Selecting a crystal from crystals that contain cadmium by its effective hole mass

The aim of this numerical experiment is to find, among 15 crystals that contain cadmium, one whose effective hole mass is 2.1 mₑ within 0.1 mₑ. The effective hole mass is calculated with r2SCAN in VASP, one candidate at a time. As a preliminary step, the crystal structures had been relaxed with PBEsol, and these structures were then used unchanged.

The starting point is the band gap of the candidates, taken from earlier calculations and given in the following table.

```
candidate   structure  band gap (eV)
Cd2HgSeS2        P3m1          0.433
CdCN2           I-42d          2.868
Mg2ZnCdO4        Pmm2          1.949
CdPbTeSO6          Pm          2.695
Sc2Zn2CdO6        R3m          1.875
MgCdGeSnO6         R3          2.208
Mg2CdC3N6        C2/m          3.406
CdSnTeSe          R3m          0.508
MgCd3Se2S2       Amm2          1.688
VCdBiO6           P-1          1.163
Mg3CdO4         P-43m          2.633
Mg3CdO4            Cm          1.925
MgCdF4         P4/mmm          4.652
CdFe2O4      I4_1/amd          0.841
Zn3CdTe4         P3m1          1.523
```

In earlier results for crystals that contain cadmium, those with a larger band gap have mostly shown a larger effective hole mass too, and the selection of candidates relies on this.

The first candidate is Zn3CdTe4, for which the effective hole mass comes out as 0.3 mₑ. Since the result lies below the target, we turn to a crystal with a larger band gap, namely Mg2CdC3N6 at 3.406 eV. It gives 1.0 mₑ. Because the last result is too low, we move to MgCdF4, whose band gap of 4.652 eV is larger. The calculation yields 2.0 mₑ. With this value inside the tolerance, the crystal sought has been found, and the search ends after three runs.